Locating the pressure at which ZrHf4O10 (C2/m) attains a target density

At which pressure does ZrHf4O10 (C2/m) attain a density of 10.251 g/cm³ (tolerance 0.030 g/cm³)? This is addressed with WC calculations performed in SIESTA. Calculations are available only at the following settings: 0, 2.5, 5 and 10 GPa.

The search starts at 10 GPa, giving 10.335 g/cm³. The result so far is too high. Given that pressure raises the density, 5 GPa is chosen next and yields 10.161 g/cm³. Neither 5 GPa nor 10 GPa, two neighbouring settings whose results enclose the target of 10.251 g/cm³, comes within the tolerance. 10 GPa is closest, with 10.335 g/cm³. By linear interpolation, the target would be reached at about 7.6 GPa.